# Selection of crystals of four elements by formation energy

Which of 13 crystals of four elements has a formation energy of −0.806 eV/atom, within 0.100 eV/atom? The formation energy is calculated for one candidate at a time with PBEsol in GPAW. Known values of mean atomic mass for the candidates are as follows.

```
candidate     structure  mean atomic mass (u)
Sr3Sc2ZrO9        P-3m1                  39.2
Fe5CoNiPt        P4/mmm                  74.0
Zr2HfPb3S9         Cmmm                  84.7
MnFe2PtB2          Cmm2                  63.9
LuYAl2O6          I-42m                  41.4
Ti3Mn3InAs         Amm2                  62.3
TaNbV2O8           Imm2                  42.0
ZrSi2GeO8         I-4m2                  29.0
Al8Sb4As3P        I-4m2                  59.9
GeSnPb3C3            Cm                 106.1
TaSi3Ge3C            Cm                  61.9
KInCu2O4           Amm2                  43.1
Ti2Al5Cu2Rh5       P4mm                  62.3
```

For crystals of four elements, earlier results indicate that the formation energy mostly rises with the mean atomic mass: a higher mean atomic mass usually means a higher formation energy. This informs the selection.

The first calculation, of MnFe2PtB2, yields −0.190 eV/atom. To lower the result, Al8Sb4As3P, with a lower mean atomic mass of 59.9 u, is calculated next: −0.255 eV/atom. The value is too high. KInCu2O4 is calculated next, because its mean atomic mass of 43.1 u is lower. The result is −0.822 eV/atom. It is thus the crystal sought, found after three runs.